Here the question is which of 9 crystals of space group I4/mmm that contain palladium reaches an elastic constant C33 of 209.0 GPa, within 5.0 GPa. The candidates are calculated with PET-MAD-S 1.6 in UPET, one at a time. Earlier calculations already give the volume per atom of each candidate, as listed in the table below.

\begin{tabular}{lr}
\hline
candidate & volume per atom (Å³) \\
\hline
Cu2PdH2 & 8.69 \\
TaPd8 & 15.13 \\
Ba3PdO4 & 18.07 \\
Pd3Mo & 14.83 \\
V3Pd2 & 13.91 \\
YPd2Si2 & 16.92 \\
Ti3Pd2 & 16.03 \\
Rb2AgPdF6 & 16.25 \\
Ta3Pd2 & 16.73 \\
\hline
\end{tabular}

For crystals of space group I4/mmm that contain palladium, a larger volume per atom has mostly gone together with a lower elastic constant C33 in earlier results. We use this to decide which candidate to try.

For the first candidate, Ti3Pd2, the elastic constant C33 is 154.8 GPa.

That is too low, so the next candidate should have a smaller volume per atom: V3Pd2, at 13.91 Å³. It gives 208.4 GPa.

This matches the target within the tolerance, so this crystal is the one we were looking for.